We searched for the share of S replaced by Se that brings the band gap of TaCu3S4 (P-43m) to 1.797 eV within 0.010 eV, using rSCAN in GPAW. All crystal structures had been relaxed with r2SCAN before these calculations. Runs are available only at 0, 25, 50, 75 and 100 %.

A first calculation at 25 % yields 1.973 eV. This exceeds the target, but a single run cannot show the direction. At 50 %, the second run yields 1.864 eV. From a straight line through the last two runs, the estimate is 65 %. The run at 75 %, nearest to it, gives 1.801 eV. This lies close enough to the target of 1.797 eV, and the search is complete after three runs.